Which of 9 crystals of space group P3m1 that contain nitrogen has an estimated Vickers hardness of 11.0 GPa, within 0.5 GPa? The estimated Vickers hardness is calculated with PBEsol in the unnamed code, one candidate at a time. Earlier calculations give the formation energy for each candidate, as listed below.

\begin{tabular}{lr}
\hline
candidate & formation energy (eV/atom) \\
\hline
GaIn3N4 & -0.0893 \\
Al3AsPN & -0.4833 \\
AlIn5N6 & -0.1805 \\
Ga3AsPN & -0.1723 \\
B3AsPN & -0.0684 \\
AlIn3As3N & -0.0526 \\
GaInN2 & -0.2168 \\
AlB5N6 & -1.1291 \\
In3AsPN & 0.0448 \\
\hline
\end{tabular}

Previous results for crystals of space group P3m1 that contain nitrogen suggest a link: a higher formation energy mostly comes with a lower estimated Vickers hardness. The choice of candidates follows this.

In3AsPN is calculated first. The result is 4.0 GPa.

The result is below the target. A crystal with a lower formation energy is next, AlIn5N6 at −0.1805 eV/atom, and it gives 8.7 GPa.

A linear estimate through the last two points gives a formation energy of about −0.2908 eV/atom. The nearest candidate still untried is GaInN2, at −0.2168 eV/atom, and it gives 10.8 GPa.

This crystal meets the target, which ends the search after three runs.